## Searching crystals of space group R3m for a target c-axis thermal expansion coefficient at 300 K

The aim is to find, among 12 crystals of space group R3m, a crystal whose c-axis thermal expansion coefficient at 300 K is 3.7 ×10⁻⁶/K within 0.3 ×10⁻⁶/K. We use PBEsol in VASP and calculate one candidate at a time. Earlier calculations give the shear modulus for every candidate, as listed here.

| candidate | shear modulus (GPa) |
|---|---|
| K4ZnAsP | 8.5 |
| InBPN | 76.0 |
| MgPbTeSe | 26.3 |
| Al3BAs4 | 43.6 |
| InBSbN | 46.8 |
| GaBP2 | 80.8 |
| Si3Ge | 59.6 |
| GaInN2 | 70.2 |
| AlBSbN | 57.4 |
| Ga4AsP3 | 50.8 |
| AlBSb2 | 39.0 |
| Zn2TeSe | 25.7 |

The choice is guided by a trend seen in earlier results for crystals of space group R3m: a higher shear modulus mostly means a smaller c-axis thermal expansion coefficient at 300 K.

First we calculate GaInN2 and obtain 3.1 ×10⁻⁶/K. This is too low, so we go to a crystal with a lower shear modulus: Si3Ge, whose shear modulus is 59.6 GPa. It gives 3.8 ×10⁻⁶/K. This crystal meets the target of 3.7 ×10⁻⁶/K, so the search stops after two runs.